Using PBEsol in Quantum ESPRESSO 7.5, I searched for the biaxial strain in the (0001) plane that brings the transverse speed of sound of MgZnO2 (R3m) to 3.09 km/s, within 0.01 km/s. Runs can be done at -0.75, 0, +0.75 and +1.5 % and at no other setting.

I began with a run at 0 % and got 3.13 km/s. The result lies above the target, but one run says nothing about the direction, so I added a run at +0.75 %. That gave 3.18 km/s. Drawing a straight line through the last two results, I expected the target near -0.60 %. The closest setting I could use was -0.75 %, which gave 3.08 km/s. Since this lies within the tolerance, no further runs were needed. The search took three runs in total.